We search 12 lead-doped crystals for a maximum gap near the Fermi level of 0.882 eV, allowing a tolerance of 0.100 eV. Each candidate is treated individually with the unnamed code at the HSE06 level. The following table gives the distance to the site's neighbours of the candidates, taken from previous calculations.

| candidate | crystal structure | defect | mean distance to neighbours (Å) |
|---|---|---|---|
| GeO2 | P4_2/mnm | Pb-doped, cell of 24 atoms | 2.08 |
| Sr4SnO6 | R-3c | Pb-doped, cell of 44 atoms | 2.18 |
| AgGaS2 | I-42d | Pb-doped, cell of 64 atoms | 2.64 |
| SrSc2O4 | Cmcm | Pb-doped, cell of 42 atoms | 2.32 |
| CaAl2O4 | P2_1/m | Pb-doped, cell of 28 atoms | 2.24 |
| CaTiGeO5 | C2/c | Pb-doped, cell of 32 atoms | 2.01 |
| Zn2GeSnAs4 | I-4 | Pb-doped, cell of 40 atoms | 2.68 |
| CaSnO3 | R-3 | Pb-doped, cell of 40 atoms | 2.17 |
| MgO2 | Pa-3 | Pb-doped, cell of 48 atoms | 2.43 |
| BaCuSi2P3 | P2_1/m | Pb-doped, cell of 28 atoms | 2.61 |
| ZnSnAs2 | I-42d | Pb-doped, cell of 32 atoms | 2.69 |
| Ba2SnO4 | I4/mmm | Pb-doped, cell of 35 atoms | 2.15 |

Among lead-doped crystals, previous calculations indicate that a larger distance to the site's neighbours generally accompanies a smaller maximum gap near the Fermi level, and the selection is made accordingly.

The first candidate is Pb-doped Ba2SnO4, with a calculated maximum gap near the Fermi level of 3.858 eV. This result is too high, so a crystal with a larger distance to the site's neighbours is chosen next: Pb-doped ZnSnAs2, with a distance to the site's neighbours of 2.69 Å. It gives 0.508 eV. The linear estimate based on the preceding two results gives a distance to the site's neighbours of roughly 2.63 Å. We therefore calculate Pb-doped AgGaS2 (2.64 Å), the closest remaining candidate, and obtain 0.691 eV. With the result too low, Pb-doped BaCuSi2P3 is selected for its smaller distance to the site's neighbours (2.61 Å). Its calculated value is 1.081 eV. The search thus closes without a result. Within the framework of the guiding rule, the results indicate that the wanted crystal should have a distance to the site's neighbours from 2.61 Å to 2.64 Å, a range that contains none of the untried candidates. The closest result, obtained for Pb-doped AgGaS2, was 0.691 eV.